The goal is a mean nearest-neighbour distance of 1.953 Å for ZrTi3O8 (P2/m), with a tolerance of 0.001 Å, and the setting we vary is the biaxial strain in the (100) plane. Each run is a rigid-ion Morse calculation in LAMMPS. We can only run the calculation at a fixed set of settings, namely -3, -1.5, 0, +1.5 and +3 %.

Starting at −3 %, the result is 1.949 Å.
The value so far is too low. We know that stretching a crystal usually moves its atoms apart, so the next setting should lie on the side that corrects this. That points to 0 %, which gives 1.953 Å.
That meets the target: at 0 % we get 1.953 Å, after two runs in total.